We want to know at which share of Se replaced by S the lattice parameter c of GaCuSe2 (I-42d) reaches 10.627 Å, within 0.030 Å. We answer this with r2SCAN+D3(BJ)-ATM calculations in the unnamed code. Runs are available at 0, 25, 50, 75 and 100 % and at no other settings.

The first run, at 25 %, gives 10.906 Å. The result is higher than wanted. Which way to move is not yet known from one run, so the next calculation is at 0 %. It gives 11.053 Å. From the last two results, a linear estimate places the target at roughly 72 %. The run at 75 %, the nearest available setting, yields 10.619 Å. This is within the tolerance, so the search is complete.